### Search for the biaxial strain in the (001) plane at which Nb2AlCu (Pmmm) reaches a target maximum zone-centre phonon frequency without LO shift

At which biaxial strain in the (001) plane does the maximum zone-centre phonon frequency without LO shift of Nb2AlCu (Pmmm) reach 350 cm⁻¹, within 1 cm⁻¹? Calculations with PET-MAD-S 1.6 in UPET answer this. No settings other than -1, 0, +1 and +2 % are available for runs.

First run at 0 %: 346 cm⁻¹. This is too low, and one run does not show which way to go. A second run at +2 % gives 330 cm⁻¹.

Moving the other way, to -1 %, gives 350 cm⁻¹. The result is within the tolerance, and the search stops.